**The band gap of AlGaInP3 (Cm) as a function of strain along [010] under uniaxial stress**

The aim is to find the strain along [010] under uniaxial stress that brings the band gap of AlGaInP3 (Cm) to 1.58 eV, to within 0.02 eV. Calculations use r2SCAN in VASP. We can run at -4.5, -3, -1.5 and 0 % only.

Starting at 0 %, the calculation yields 1.83 eV. Since the opening run used a limiting setting and its value was too high, only one side is left to try. Running -3 % next gives 1.59 eV. The target of 1.58 eV is thus met within the tolerance after two runs.